## Biaxial strain in the (001) plane as a route to a target band gap in CsPH2O4 (P2_1)

For CsPH2O4 (P2_1), we seek the biaxial strain in the (001) plane at which the band gap comes to 5.19 eV within 0.01 eV, using PBE+D3(BJ) calculations in CP2K. Calculations are available only at -2.4, -1.6, -0.8 and 0 %, so the answer must be chosen from these settings.

The search begins at -2.4 % with a value of 5.35 eV. The opening run, at the outermost setting, returned a value that is too high. The remaining candidates all lie on one side of it, so -0.8 % follows, with a result of 5.25 eV. The last two points, joined by a straight line, meet the target at roughly +0.16 %. The closest available setting is 0 %, with a result of 5.20 eV. This meets the target of 5.19 eV within the tolerance, and no further runs are needed.